Calculations with SevenNet-0 in SevenNet are used to find which of 10 crystals of three elements has a longitudinal speed of sound of 4.0 km/s. Candidates are taken one by one, and a deviation of up to 0.1 km/s is accepted. For each candidate, the mean nearest-neighbour distance is already known from previous calculations. The table lists these values.

| candidate | structure | mean nearest-neighbour distance (Å) |
|---|---|---|
| Mn3CoB4 | Pm | 1.9590 |
| FeCo2Pd | P4mm | 2.4756 |
| Pd3RuSi8 | Pm-3m | 2.4446 |
| FePI | Pmn2_1 | 2.3955 |
| Nb3VO8 | Cmmm | 2.0278 |
| MgSiO3 | R-3 | 1.8272 |
| Fe3Co2Pd | P-3m1 | 2.4149 |
| ScTaO4 | Pc | 2.0039 |
| NaInF4 | R-3m | 2.2049 |
| TaRhRu2 | P4/mmm | 2.7536 |

For crystals of three elements, earlier results show that the longitudinal speed of sound is mostly lower where the mean nearest-neighbour distance is larger. This helps in choosing which candidate to try.

NaInF4 is calculated first. The result is 4.4 km/s. Since the value is too high, FePI is chosen next for its larger mean nearest-neighbour distance, 2.3955 Å. It gives 4.5 km/s. The value for FePI moved the wrong way. The rule of thumb based on the mean nearest-neighbour distance is only a guide, and the search continues. Since the value is too high, FeCo2Pd is chosen next for its larger mean nearest-neighbour distance, 2.4756 Å. It gives 4.0 km/s. FeCo2Pd meets the target with 4.0 km/s, after three runs.